### Finding a crystal with a set electron affinity among films that contain tellurium

The aim is to find, among 14 films that contain tellurium, a crystal with an electron affinity of 4.43 eV, to within 0.09 eV. Each candidate is calculated in turn with r2SCAN in VASP. I start from the band gaps of the candidates, which earlier calculations provide:

| candidate | crystal structure | film | band gap (eV) |
|---|---|---|---|
| Tl2CdGeTe4(100) | I-42m | 12.5 Å | 1.082 |
| Pb3TeSe2(110) | P2/m | 3.8 Å | 0.563 |
| Cd5Te4Se(100) | I-4m2 | 9.1 Å | 1.720 |
| ZnCd2Hg3Te3S3(010) | Cm | 19.5 Å | 0.444 |
| HgTe(10-10) | wurtzite | 12.0 Å | 0.618 |
| CdPbTeSe(11-20) | R3m | 4.3 Å | 2.006 |
| BaTeO3(001) | P2_1/m | 6.8 Å | 4.097 |
| TeO2(101) | P4_12_12 | 8.1 Å | 2.788 |
| MgCdHgTe3(010) | Imm2 | 9.2 Å | 1.646 |
| BaMo3Te3(0001) | P6_3/m | 4.6 Å | 1.131 |
| SnTe(110) | rock salt | 4.5 Å | 1.017 |
| CdPbTeS(11-20) | R3m | 8.4 Å | 1.510 |
| AgInTe2(110) | I-42d | 9.1 Å | 1.403 |
| SrTe(110) | – | 9 Å, Sr at the surface | 2.035 |

I rely on a trend from earlier results for films that contain tellurium: those whose band gap is larger mostly have an electron affinity that is smaller.

I start with BaMo3Te3(0001), which gives 3.67 eV. That is too low, so I turn to a crystal with a smaller band gap: ZnCd2Hg3Te3S3(010), at 0.444 eV. It gives 4.99 eV. A straight line through the last two results puts the target at a band gap of about 0.735 eV. Of those left, HgTe(10-10) comes nearest (0.618 eV), and it gives 4.47 eV. This is the crystal I was looking for, so the search ends here.